The aim is a minimum direct gap of 1.168 eV for GeSn3O8 (P2), within 0.005 eV, and the setting to vary is the strain along [010] under uniaxial stress. Each run is an LDA calculation in GPAW 26.7.0. Before these calculations, the structures had been relaxed with another method, namely PBEsol. Keep in mind that the only settings I am able to compute are -1, 0, +1 and +2 %.

The first run, at -1 %, gives 1.262 eV. My first run used a setting at one end of the range, and the value came out too high. That leaves settings on one side only, so I try +1 % next, which gives 1.210 eV. A linear estimate based on the last two runs points to about +2.6 %. At +2 %, the nearest available setting, the result is 1.168 eV. The result lies within the tolerance of the target, so I am done after three runs.